Which of 9 crystals that contain zirconium had a formation energy of -1.8098 eV/atom, within 0.1000 eV/atom? The formation energy was calculated for one candidate at a time with PBEsol in VASP. Below are the candidates together with their mean nearest-neighbour distance, as found in earlier calculations.

| candidate | structure | mean nearest-neighbour distance (Å) |
|---|---|---|
| Zr4ZnGeC2 | P-6m2 | 2.4434 |
| Zr5HfO6 | P-6 | 2.1736 |
| ZrRu2N3 | Immm | 2.1079 |
| Zr4Ti4Ag3Hg | I4mm | 2.8373 |
| ZrCo3 | Cu3Au type | 2.6050 |
| Zr3HfSi4 | Pm | 2.5833 |
| CaSc2ZrO6 | I-42m | 2.1108 |
| SrZrO3 | R-3c | 2.1724 |
| ZrO2 | P4_2/nmc | 2.0768 |

Among crystals that contain zirconium, a larger mean nearest-neighbour distance had mostly gone together with a higher formation energy in earlier results. The search made use of this.

First came ZrO2, and its formation energy turned out to be -3.5435 eV/atom. The value was too low, pointing to a larger mean nearest-neighbour distance. The next candidate, Zr4ZnGeC2 with 2.4434 Å, gave -0.7312 eV/atom. That was too high, so the next candidate had a smaller mean nearest-neighbour distance: Zr5HfO6, with 2.1736 Å. It gave -2.8164 eV/atom. Here the trail went cold. The wanted crystal, going by the results and the rule that had shaped the search, needed a mean nearest-neighbour distance between 2.1736 Å and 2.4434 Å. Every candidate still waiting to be tried fell outside those bounds. Of all the crystals computed, Zr5HfO6's value of -2.8164 eV/atom had been the closest.